Runs with TPSS in VASP were carried out on AlSb (R-3m) to find the pressure that gives a lattice parameter a of 3.1544 Å, within 0.0040 Å. Calculations can be carried out only at the following settings: 0, 2, 4 and 6 GPa.

A first run was made at 0 GPa, giving 3.2401 Å.
Because pressure usually shortens the lattice parameters, a value that is too high indicates on which side the next setting should lie. The run is therefore made with 4 GPa. It gives 3.1796 Å.
According to a straight line through the last two points, the target lies at about 5.7 GPa. A run at the nearest setting, 6 GPa, yielded 3.1543 Å.
This agrees with the target of 3.1544 Å within the tolerance. The search is therefore completed, after three runs.

A summary of all runs is given below, arranged in the order of their execution.

| pressure (GPa) | a (Å) |
|---|---|
| 0 | 3.2401 |
| 4 | 3.1796 |
| 6 | 3.1543 |